### Search among crystals of space group C2 for a given band gap

Task: among 15 crystals of space group C2, find one with a band gap of 4.68 eV, within 0.20 eV. Method: SCAN. Program: VASP. One candidate per run. The structures used here come from a relaxation with PBEsol. That step came first.

For every candidate, the mean atomic mass is known in advance. It is listed below.

| candidate | mean atomic mass (u) |
|---|---|
| HfTiO4 | 48.39 |
| CdSn2TeSe2 | 105.90 |
| SnSiO4 | 35.13 |
| SiGeO4 | 27.45 |
| ZrHf2TiNb2N6 | 63.83 |
| Li3AgPt2H4 | 52.29 |
| LiAg3Pt2H4 | 72.47 |
| Ti2Cr6CN3 | 38.48 |
| In4CuAuSn4 | 119.46 |
| SiSnSe4 | 77.11 |
| LiAgP2Se6 | 65.06 |
| Ti7CrCN3 | 36.76 |
| Sc2Al2GaInN6 | 34.37 |
| AlIn4As3P2 | 77.30 |
| Si3GeO8 | 23.74 |

Earlier data on crystals of space group C2: mean atomic mass and band gap mostly move in opposite directions. So a higher mean atomic mass points to a smaller band gap. This guides the selection.

The search starts with LiAg3Pt2H4. Result: 0.00 eV.

This is too low. The next choice is SiGeO4, whose mean atomic mass is lower, at 27.45 u. It gives 4.62 eV.

The result is within the tolerance. This crystal is the answer. The search took two runs.